Task: find the share of Ru replaced by Os at which Ru4GeSn3 (R3) has a lattice parameter a of 7.2808 Å (tolerance 0.0030 Å). Calculations are run with PBEsol in GPAW. Calculations can be carried out at 0, 25, 50, 75 and 100 % and at no other settings.

Starting at 0 %, a value of 7.2255 Å is found. The first run was made at an end of the available range and gave a value that was too low, so only settings on one side remain. 25 % was run next and gave 7.2339 Å.

Further in the same direction, at 75 %, a value of 7.2695 Å is found. By a straight line through the two latest results, the target lies at about 91 %. The run at 100 %, nearest to it, gives 7.2816 Å. This meets the target of 7.2808 Å within the tolerance. No further runs were made.